### Dependence of the mean nearest-neighbour distance of In3Pd3Sn2 (R3m) on the pressure and search for a target value

The pressure at which the mean nearest-neighbour distance of In3Pd3Sn2 (R3m) reaches 2.7437 Å, within 0.0030 Å, is determined from calculations with PET-MAD-S 1.6 in UPET. The set of settings for which runs are possible is limited to 0, 2, 4 and 6 GPa.

A first run at 0 GPa gives 2.7722 Å.

The last value was found to be too high. This points to the side of 2 GPa, because pressure usually brings the atoms closer together, and a value of 2.7514 Å was obtained with that setting.

Since the last step was in the right direction but insufficient, the setting is moved on to 4 GPa, giving 2.7358 Å.

No setting was found within the tolerance. The target, 2.7437 Å, falls between the values for the neighbouring settings 2 GPa and 4 GPa, of which 2 GPa comes closest with 2.7514 Å. A straight line between them gives the target at approximately 3.0 GPa.

For reference, the full sequence of runs is provided in the table that follows.

| pressure (GPa) | mean nearest-neighbour distance (Å) |
|---|---|
| 0 | 2.7722 |
| 2 | 2.7514 |
| 4 | 2.7358 |